Screening crystals of space group F-43m for a chosen density

We search 10 crystals of space group F-43m for a density of 5.29 g/cm³, within 0.20 g/cm³, calculating one candidate after another with SevenNet-0 in SevenNet. Here is the mean atomic mass of every candidate, which we know beforehand.

```
candidate	mean atomic mass (u)
MnIn4FeO8	49.86
AlCoAgRu	73.71
TiAlCoRu	58.71
ZrVMnOs	96.83
BeWO4	42.81
TaCoW2	151.89
KSrLaTeO6	48.92
Zr6SnPbO8F12	43.90
BaSrZrSnO6	53.09
NiCu2Ag	73.41
```

In earlier results for crystals of space group F-43m, the density was mostly higher where the mean atomic mass was higher. This tells us which candidate to try next.

Starting with TaCoW2, we get 16.48 g/cm³.

Too high. We move to a lower mean atomic mass and take KSrLaTeO6, with 48.92 u, which gives 5.24 g/cm³.

That matches the target 5.29 g/cm³ within the tolerance, so this is the crystal we wanted.